### Screening crystals that contain zirconium by maximum zone-centre phonon frequency without LO shift

The task is to find, among 11 crystals that contain zirconium, the one with a maximum zone-centre phonon frequency without LO shift of 846 cm⁻¹ within 20 cm⁻¹. Calculations with MACE-MPA-0+D3(BJ) in MACE treat the candidates one by one. The table below lists the mean nearest-neighbour distance for each candidate, taken from earlier calculations.

```
candidate	structure	mean nearest-neighbour distance (Å)
Y2ZrO5	C2/c	2.136
Sr2ZrPbO6	P4/mmm	2.264
ZrPbBi2O6	R3	2.214
ZrHf4S10	C2/m	2.533
Ce3ZrO8	P4/mmm	2.306
Zr3GeO8	Amm2	1.974
ZrSn3S8	C2/m	2.571
BaCaZr2O6	Fm-3m	2.267
Ba2SrZr3O9	Cmmm	2.274
Mg2ZrTiO6	Pmm2	1.934
ZrHfSn2S8	C2/m	2.557
```

Earlier results for crystals that contain zirconium show that those with a larger mean nearest-neighbour distance mostly have a lower maximum zone-centre phonon frequency without LO shift. This guides the choice of candidates.

The first result, for ZrPbBi2O6, is 558 cm⁻¹. That is too low, so the next candidate has a smaller mean nearest-neighbour distance: Zr3GeO8, with a mean nearest-neighbour distance of 1.974 Å. It gives 747 cm⁻¹. Too low. A candidate with a smaller mean nearest-neighbour distance follows, namely Mg2ZrTiO6 at 1.934 Å, and yields 836 cm⁻¹. This matches the target of 846 cm⁻¹, and the search ends after three runs.